Screening crystals that contain copper for a target density

The task is to identify, among 11 crystals that contain copper, one with a density of 6.62 g/cm³ within 0.20 g/cm³. Calculations with r2SCAN in the unnamed code are carried out for one candidate at a time. Each candidate's mean atomic mass, known beforehand, is given in the following table.

```
candidate   structure  mean atomic mass (u)
InCuSe2          R-3m                  84.1
AlIn2Cu3O6       C2/m                  45.3
Ga3Cu2          P-3m1                  67.3
CuRh             P3m1                  83.2
TiAlCuAg         P4mm                  61.6
TiTaCu2          Pmmm                  89.0
Cu3AsSe3S         R3m                  66.8
Cu2ClF         P4/mmm                  45.4
In2CuO4        spinel                  51.0
Sr2FeCuSO3     P4/nmm                  46.8
Cu2Ir       CdI2 type                 106.4
```

Among crystals that contain copper, earlier results indicate that a higher mean atomic mass mostly goes with a higher density. The selection of candidates is guided accordingly.

The first candidate is Sr2FeCuSO3, whose density comes out as 5.24 g/cm³. Because the result is too low, a candidate with a higher mean atomic mass followed, namely TiAlCuAg with 61.6 u. The calculated value is 6.80 g/cm³. The result matches the target of 6.62 g/cm³, so this is the crystal that was looked for.